Candidates among crystals that contain platinum for a required maximum atomic spin moment

Which of 9 crystals that contain platinum has a maximum atomic spin moment of 0.74 μB, within 0.05 μB? The maximum atomic spin moment is calculated with PBE in SIESTA, one candidate at a time. The calculations were performed on structures previously relaxed at the PBEsol level. For each candidate, the density of states near the Fermi level from earlier calculations is given in the table below.

| candidate | DOS within 0.2 eV of the Fermi level (states/eV per atom) |
|---|---|
| Fe3Co2Pt (P-3m1) | 1.0 |
| Ni2Pt (Immm) | 1.5 |
| Fe2Ni3Pt3 (P-4m2) | 0.8 |
| CoCuPt (half-Heusler) | 1.2 |
| CoNiPt4Ru2 (R-3m) | 1.4 |
| Fe3Ni3Pt2 (Pmmm) | 0.6 |
| Fe3Ni4Pt (R-3m) | 1.0 |
| FeNi2Pt (P2/m) | 1.0 |
| MnNi2Pt (R-3m) | 1.3 |

For crystals that contain platinum, a smaller maximum atomic spin moment has mostly been found together with a higher density of states near the Fermi level in earlier results, and candidates are chosen on this basis.

The first candidate is Fe3Ni4Pt, and its maximum atomic spin moment comes out as 2.69 μB. The value exceeds the target. Next, Ni2Pt is chosen for its higher density of states near the Fermi level (1.5 states/eV per atom), and 0.71 μB is obtained. The target, 0.74 μB, is met by this crystal, which is therefore the one sought.